The question is which of 11 crystals of space group Immm has a formation energy of −3.151 eV/atom, within 0.100 eV/atom. We calculate the formation energy one candidate at a time, with LAK in VASP.

For each candidate the volume per atom is known from earlier calculations, and the values are as follows.

| candidate | volume per atom (Å³) |
|---|---|
| ScIn2N3 | 12.6 |
| HfSi2SnO8 | 10.1 |
| ScGa2N3 | 10.4 |
| ZrHfSi2O8 | 10.3 |
| ScAl2N3 | 9.5 |
| TiMo3 | 16.4 |
| WMo3 | 16.4 |
| HfSiGe2O8 | 9.9 |
| HfTiSi2O8 | 9.7 |
| VMo3 | 15.7 |
| NbMo3 | 16.9 |

In earlier results for crystals of space group Immm, the volume per atom and the formation energy mostly rise together: a larger volume per atom tends to come with a higher formation energy. This informs which candidate we take.

For VMo3, the first candidate, the formation energy is −0.099 eV/atom. Since the value is too high, we pick a candidate with a smaller volume per atom. That is HfTiSi2O8, at 9.7 Å³, which yields −3.120 eV/atom. That matches the target of −3.151 eV/atom, so this crystal is the one sought.